### Screening crystals that contain bismuth for a target bulk modulus

Among 12 crystals that contain bismuth, we look for one with a bulk modulus of 51 GPa, within 3 GPa. The bulk modulus is calculated with PET-OMAD-S in UPET for one candidate after another. We start from values of mean nearest-neighbour distance that were already calculated for every candidate:

```
candidate,structure,mean nearest-neighbour distance (Å)
K4CdBi2,R-3m,3.2418
Mg6BiAs3,Cm,2.6728
TaBiS2,R-3m,2.6690
NaV2BiO7,C2,1.8104
K5Ca2Bi3,I4/mmm,3.4912
Al5BiSb4,I-4m2,2.6762
Rb2AgBiBr6,P4/mmm,2.9435
Ga6BiSb5,P-4m2,2.6549
Nb6BiSb,Pm-3,2.6896
CdBi2S4,I-42d,2.5995
Mg6Bi3Sb,Cm,2.9188
Ca3Bi2,P-3m1,3.1965
```

To choose the next candidate, we use a trend seen in earlier results for crystals that contain bismuth: where the mean nearest-neighbour distance is larger, the bulk modulus is mostly lower.

Our first candidate, Ca3Bi2, has a bulk modulus of 32 GPa. The result is below the target. We therefore try Rb2AgBiBr6, with a smaller mean nearest-neighbour distance of 2.9435 Å, and obtain 22 GPa. Contrary to the rule of thumb, Rb2AgBiBr6 took us further from the target. The mean nearest-neighbour distance is evidently not the only factor, so we carry on. Since we are below the target, we choose a crystal with a smaller mean nearest-neighbour distance. Ga6BiSb5, at 2.6549 Å, gives 47 GPa. A linear estimate from the last two results points to a mean nearest-neighbour distance of about 2.6087 Å. Of those left, CdBi2S4 is nearest at 2.5995 Å. It gives 50 GPa. The search is finished, since this crystal comes close enough to 51 GPa. It took four runs.